This search concerned the biaxial strain in the (001) plane needed for PtGe (Pnma) to reach a mean nearest-neighbour distance of 2.511 Å, within 0.001 Å. The mean nearest-neighbour distance was calculated with PBEsol, using CP2K. Runs could be performed only at -0.8, 0, +0.8 and +1.6 %.

The search began at +0.8 %, which gave 2.507 Å. At this stage the result was too low. It is known that stretching a crystal usually moves its atoms apart, so the search moved to +1.6 %. There the value was 2.511 Å. The search was therefore finished, having reached 2.511 Å within the tolerance.